The biaxial strain in the (100) plane needed for a given volume per atom of Ba2LaRuO6 (P-1)

This section finds the biaxial strain in the (100) plane at which the volume per atom of Ba2LaRuO6 (P-1) comes to 15.445 Å³, within 0.010 Å³, using calculations with PBEsol in VASP. Calculations are available only at -0.5, 0, +0.5 and +1 %.

The first run, at 0 %, gives 15.307 Å³.

So far the value is too low. It is known that stretching a crystal usually gives it more volume, and this points to +1 % as the next setting. The calculation there gives 15.447 Å³.

The result is within the tolerance, and with that the search is complete after two runs.